Which of 13 oxygen-doped crystals that contain nitrogen has a change in volume per atom of −0.79 %, within 0.06 %? The change in volume per atom is calculated with r2SCAN in VASP, one candidate at a time. For each candidate, the distance to the site's neighbours is known from earlier calculations:

```
candidate   crystal structure                     defect  mean distance to neighbours (Å)
Ge3N4                    P31c  O-doped, cell of 28 atoms                             1.91
YSc2N3                  P-3m1  O-doped, cell of 36 atoms                             2.34
Y3Sc2Al2N7                R3m  O-doped, cell of 42 atoms                             2.31
HfTiCN                   P4mm  O-doped, cell of 32 atoms                             2.29
Hf2CN                    R-3m  O-doped, cell of 28 atoms                             2.36
Al2GaN3                  C222  O-doped, cell of 24 atoms                             1.99
HfTi3N4                  R-3m  O-doped, cell of 32 atoms                             2.26
Sc3Ga2InN6                 Cm  O-doped, cell of 24 atoms                             2.28
Ca2AuN                   Cmcm  O-doped, cell of 32 atoms                             2.45
Si3Ge3N8                 Imm2  O-doped, cell of 28 atoms                             2.02
AlIn3N4                    Pm  O-doped, cell of 32 atoms                             2.14
ZrHf3N4                P4/mmm  O-doped, cell of 32 atoms                             2.33
Ga2PN                    P3m1  O-doped, cell of 32 atoms                             2.15
```

In earlier results for oxygen-doped crystals that contain nitrogen, those whose distance to the site's neighbours is larger mostly have a smaller change in volume per atom. The selection follows this rule, restricted to oxygen-doped crystals that contain nitrogen.

1. Starting with O-doped Al2GaN3, the calculated change in volume per atom is 0.92 %.
2. The result exceeds the target. Next is O-doped YSc2N3, whose distance to the site's neighbours is larger at 2.34 Å, and it gives −0.31 %.
3. Above target, so a larger distance to the site's neighbours is needed. O-doped Ca2AuN, at 2.45 Å, gives −0.78 %.

This crystal is the one sought, and the search ends after three runs.